# The pressure at which Ba2TiSnO6 (Fm-3m) reaches a target volume per atom

To find the pressure for which the volume per atom of Ba2TiSnO6 (Fm-3m) is 12.58 Å³ (within 0.03 Å³), I ran a series of PET-OMAD-S+D3(BJ) calculations in UPET. Only 0, 3, 6 and 9 GPa can be used as settings.

Starting at 0 GPa, I obtain 13.02 Å³. The value so far is too high. Since pressure lowers the volume per atom, I moved to 3 GPa, which gave 12.80 Å³. Drawing a straight line through the two most recent results puts the target at roughly 6.0 GPa. The nearest setting I can use is 6 GPa. It gives 12.59 Å³. This is within the tolerance of the target, so I stopped the search here.